We want to find the pressure that brings the density of Hf (hcp) to 13.664 g/cm³, within 0.030 g/cm³. The density is calculated with CHGNet 0.3.0, using the chgnet package. The available settings are limited to 0, 1.5, 3 and 4.5 GPa, and no runs are possible between or beyond them.

A first run at 0 GPa gives 13.246 g/cm³. So far the result is too low. It is known that pressure raises the density, and this points to 3 GPa as the next setting. That run gives 13.653 g/cm³. That is within the accepted range of the target, so the search finishes here.